At which biaxial strain in the (001) plane does the density of CdCu2GeSe4 (I-42m) come to 5.858 g/cm³, within 0.007 g/cm³? We determine this with PET-OMAD-S in UPET. Only the settings -3.6, -2.4, -1.2 and 0 % are open to calculation.

The search begins at 0 %, where the result is 5.767 g/cm³.
The current result is too low. It is known that stretching a crystal usually lowers its density. The search accordingly steps to -2.4 %, where the value becomes 5.862 g/cm³.
This is close enough to the target of 5.858 g/cm³, which ends the search after two runs.